The formation energy of TiSi3O8 (P3m1) is to be brought to -2.897 eV/atom, within 0.060 eV/atom, by adjusting the share of Si replaced by Sn. Each run is a PBEsol calculation in the unnamed code. The available runs are limited to the settings 0, 33.3, 66.7 and 100 %.

The initial run is made at 100 % and gives -1.679 eV/atom.

At the extreme setting used first, the value was too high. This leaves only the settings on one side to be tried. The run at 33.3 % gives -2.473 eV/atom.

Further along in the same direction, at 0 %, the result is -2.865 eV/atom.

This falls within the tolerance of the target, so the search ends.